### Search over biaxial strain in the (0001) plane for a target minimum direct gap in AlGa2InO6 (P-3m1)

The biaxial strain in the (0001) plane is sought at which AlGa2InO6 (P-3m1) has a minimum direct gap of 2.17 eV (tolerance 0.01 eV). Runs are done with PBEsol in VASP. No settings other than -1, -0.5, 0, +0.5 and +1 % can be run.

The first run, at +1 %, gives 2.13 eV. With 0 %, the next run gives 2.21 eV. This follows from the first run, which used the outermost setting and returned a value that was too low, so only one side of the range was left to search. A straight line through the last two runs reaches the target at about +0.50 %. The nearest available setting, +0.5 %, gives 2.17 eV. This is within tolerance of the target, and the search ends.

Below is the complete list of runs, in the order in which they were performed.

<table>
<tr><th>strain (%)</th><th>minimum direct gap (eV)</th></tr>
<tr><td>1</td><td>2.13</td></tr>
<tr><td>0</td><td>2.21</td></tr>
<tr><td>0.5</td><td>2.17</td></tr>
</table>